**Identification of a crystal with a given ionisation energy among films with (100) faces**

For 13 films with (100) faces, the ionisation energy is not yet known. The crystal that reaches 4.810 eV, within 0.200 eV, is located by calculating the candidates successively with PBEsol in Quantum ESPRESSO. Previous calculations have established the band gap of all candidates. The values are collected in the table that follows.

```
candidate        crystal structure                   film  band gap (eV)
NaN3(100)                     C2/m                 17.7 Å          4.044
La2AlGaO6(100)                I4/m                  5.4 Å          3.323
TiO2(100)                     Pbcn                  6.8 Å          2.564
Hg5TeSe4(100)                I-4m2                  8.8 Å          0.454
Sc3Al2N5(100)                 C2/m                 17.6 Å          0.852
CdPbS2(100)                 Pmn2_1                  7.7 Å          1.584
NaCuSe(100)                 P4/nmm                  6.0 Å          0.332
Al2BSbAs2(100)                Imm2                  3.9 Å          1.540
CsScF4(100)                  I-4m2                  8.1 Å          6.365
GaIn4Sb5(100)                 Imm2                  4.6 Å          1.021
PtGeSe(100)                 Pca2_1                  6.0 Å          0.865
Ga5Sb3AsP(100)                   –  8 Å, P at the surface          0.765
AlInAg2Se4(100)                I-4                 12.0 Å          0.480
```

Earlier results for films with (100) faces show that those with a larger band gap mostly have a higher ionisation energy. This guides the choice of candidates.

1. The first candidate is Al2BSbAs2(100), for which the ionisation energy comes out as 5.408 eV.
2. The value lies above the target. The search therefore turns to Sc3Al2N5(100), whose band gap of 0.852 eV is smaller, and obtains 4.069 eV.
3. According to a linear estimate, a band gap of approximately 1.233 eV should meet the target. The nearest of the remaining crystals is GaIn4Sb5(100), whose band gap is 1.021 eV, and the calculation gives 4.814 eV.

Its value lies within the tolerance, and this crystal is accordingly the one that was sought. The search required three runs.